The question was at which thickness of a hydrogen-capped film with (110) faces C (diamond) would have an ionisation energy of 3.09 eV, to within 0.04 eV. Calculations with PBEsol in VASP were used to answer it. For this question, the available settings were 3.8, 10.1, 16.4 and 22.7 Å, and each run used one of these values.

A first run was made at 16.4 Å. It gave 2.96 eV. The value was below the target. Since one run could not show the direction, a second run was made at 10.1 Å, which gave 3.06 eV. This met the target of 3.09 eV within the tolerance, so the search was complete.